Search for a wanted transverse speed of sound among crystals of 5 elements

Among 15 crystals of 5 elements, the task is to find one with a transverse speed of sound of 2.3 km/s, within 0.1 km/s. The transverse speed of sound is calculated with PET-MAD-S 1.6 in UPET 0.3.1, one candidate at a time. Previous calculations provide the volume per atom for all candidates, summarised here.

```
candidate        structure  volume per atom (Å³)
ZnCdSnPbAs4            I-4                  27.5
Cu3AgGe4P4S4           R3m                  19.5
Zn3CdHgPbSe6            Cm                  26.2
CsRb2KZr2F12          P3m1                  17.5
Sn2Pb4TeSe2S3           Cm                  28.9
Mg4Ga2Ag2Se3S5          P1                  23.4
ZrHfTiRuN4            P2/m                  10.7
Ta2SiGe2PbC2            P2                  19.0
GaIn2Cu3Se3S3         P31m                  22.1
Zn2Pb2SbAsP2            P1                  26.6
Cd2Cu4Si2Te3Se5         Cm                  24.9
Zn3CuSiSn3P8            C2                  21.3
ZnCu2SnSe2S2          Fmm2                  21.5
ZnCdHg2SeS3           Pmm2                  24.9
ZnBeGeSnP4            Aem2                  20.1
```

The selection is guided by a trend seen in earlier results for crystals of 5 elements: a larger volume per atom mostly comes with a lower transverse speed of sound.

The search begins with Sn2Pb4TeSe2S3. Its transverse speed of sound is 1.6 km/s. This is too low, so the next candidate has a smaller volume per atom: Mg4Ga2Ag2Se3S5, whose volume per atom is 23.4 Å³. It gives 2.2 km/s. That value is close enough to 2.3 km/s, so this crystal is the one sought, found after two runs.